## Finding the biaxial strain in the (001) plane at which Hf3Ti3N4O6 (Cm) reaches a target mean nearest-neighbour distance

At which biaxial strain in the (001) plane does the mean nearest-neighbour distance of Hf3Ti3N4O6 (Cm) reach 1.9657 Å, within 0.0030 Å? We answer this with PBEsol calculations in VASP. Only a fixed set of settings can be used. These are -1.2, 0, +1.2 and +2.4 %.

The first setting is +1.2 %. It gives 1.9846 Å.

The last run gives a value that is too high. The next setting follows from the fact that stretching a crystal usually moves its atoms apart. It is 0 %, and it gives 1.9710 Å.

The last step went the right way, but not far enough. So we go on to −1.2 %. It gives 1.9581 Å.

So none of the available settings works. The results for the neighbours −1.2 % and 0 % enclose 1.9657 Å, yet both lie outside the tolerance. The nearer one is 0 %, with 1.9710 Å. A straight line through both results reaches 1.9657 Å near −0.5 %.